To find the biaxial strain in the (111) plane that brings the volume per atom of CsCaH3 (cubic perovskite) to 17.6 Å³ (within 0.1 Å³), I ran a series of LDA calculations with VASP. For this one, runs can be done at -1, 0, +1 and +2 % and nowhere in between.

The first run, at 0 %, gives 17.9 Å³.

The value so far is too high. Since stretching a crystal usually gives it more volume, the next setting to try is −1 %, and that gives 17.6 Å³.

That is within the tolerance, so the search stops here.